This search covers 15 crystals that contain phosphorus. The aim is a Young's modulus of 113.2 GPa, with a tolerance of 8.0 GPa, and the Young's modulus is computed with PBEsol in VASP 6.6.1 for one candidate at a time.

We start from the volume per atom of each candidate, which earlier calculations provide:

| candidate | structure | volume per atom (Å³) |
|---|---|---|
| Ga4SbAs2P | I-42m | 23.30 |
| Ta3P2C | R32 | 14.19 |
| As2PN5 | Cm | 10.60 |
| NbP2 | C2/m | 15.60 |
| GaIn3SbP3 | Pm | 26.16 |
| AlGa2As2P | Cm | 21.87 |
| AlGa3InP5 | R3m | 21.17 |
| Al3SbAsP | Cm | 23.96 |
| Ga2SbP | P-4m2 | 24.05 |
| AlGa2Sb2P | I-4m2 | 25.80 |
| NaCdP | P6_3mc | 25.03 |
| YScP2O8 | I-4m2 | 11.19 |
| Al2SbP | R3m | 24.63 |
| AlGaTlP3 | P3m1 | 22.36 |
| TaP | WC type | 15.50 |

For crystals that contain phosphorus, previous results suggest that the volume per atom and the Young's modulus tend to move in opposite directions: a larger volume per atom mostly means a lower Young's modulus. The search makes use of this.

We started with Al3SbAsP, which gives 94.1 GPa.

That is too low, so the next candidate should have a smaller volume per atom. We chose AlGaTlP3, whose volume per atom is 22.36 Å³, and it gives 100.4 GPa.

This falls short of the target. A candidate with a smaller volume per atom is needed, and AlGa2As2P, with a volume per atom of 21.87 Å³, gives 111.6 GPa.

With this value inside the tolerance, the search is complete and this crystal is the answer.